### Finding the pressure that gives Sr2PtTeO6 (I4/m) the wanted lattice parameter c

At which pressure does the lattice parameter c of Sr2PtTeO6 (I4/m) reach 8.3720 Å, within 0.0040 Å? We answer this with calculations using PBEsol in CP2K 2026.2. One practical point before we go on: calculations can be done only at 0, 2, 4 and 6 GPa.

At 4 GPa, the first calculation gives 8.3460 Å. The current result is too low. We can use what we know, namely that pressure usually shortens the lattice parameters, to pick 0 GPa as the next setting. It gives 8.3969 Å. The linear estimate from the last two runs is about 2.0 GPa. The closest setting we can use is 2 GPa, which gives 8.3713 Å. This falls within the tolerance, so the search is finished.